Tuning the volume per atom of CdF2 (fluorite) by strain along [001] under uniaxial stress

At what strain along [001] under uniaxial stress does the volume per atom of CdF2 (fluorite) reach 13.00 Å³, within 0.01 Å³? To be settled by PET-MAD-S 1.6 calculations in UPET 0.3.1. Possible settings for the runs: -3, -2, -1 and 0 % only.

Starting at -3 % gives 12.82 Å³. -2 % next, because the value is too low and stretching a crystal usually gives it more volume. Result: 12.88 Å³.

The last two runs, joined by a straight line, meet the target at roughly 0.0 %. Using 0 %, the nearest available, gives 13.00 Å³. Inside the tolerance, so search finished. Total: three runs.